We search 9 crystals of space group P3m1 for an elastic constant C12 of 144.9 GPa, allowing 5.0 GPa either way. One candidate at a time, the elastic constant C12 is calculated with PET-MAD-S 1.6 in UPET 0.3.1.

Earlier calculations provide the volume per atom of every candidate, as listed here.

| candidate | volume per atom (Å³) |
|---|---|
| TiAl2Pt | 15.622 |
| MgZn3Te2Se2 | 26.667 |
| GaIn2AsP2 | 24.785 |
| GaInP2 | 22.949 |
| In3As2P | 27.493 |
| Nb5MoB3C3 | 11.648 |
| CsRbZrF6 | 18.469 |
| Zn2TeS | 23.960 |
| SnPb5TeSe5 | 30.164 |

We can use what earlier results tell us about crystals of space group P3m1. In these, the ones with a larger volume per atom mostly have a lower elastic constant C12, and this steers the search. First up is Zn2TeS. Its elastic constant C12 is 39.9 GPa. Too low. The next candidate should have a smaller volume per atom, so we pick TiAl2Pt, with 15.622 Å³, and get 92.8 GPa. The value lies below the target, so we turn to Nb5MoB3C3, whose volume per atom of 11.648 Å³ is smaller. It comes out at 205.9 GPa. At this point the search has run out of candidates. Based on what we have computed and on the rule we followed, a crystal with a volume per atom between 11.648 Å³ and 15.622 Å³ is what we need, yet no untried candidate has one. Of everything computed in three runs, TiAl2Pt came closest with 92.8 GPa.